The question addressed here is what strain along [001] under uniaxial stress gives TaVWN3 (Amm2) a volume per atom of 9.683 Å³, allowing a deviation of 0.010 Å³. It is answered by calculations with PBEsol in VASP 6.6.1. The setting may take the values -2.4, -1.2, 0, +1.2 and +2.4 % and no others.

The value obtained at +1.2 %, the starting point, is 9.819 Å³. So far the value is too high. It is known that stretching a crystal usually gives it more volume. The search therefore continues with −1.2 %, and the result is 9.683 Å³. As this lies within the tolerance around the target value, 9.683 Å³, the search stops here after two runs.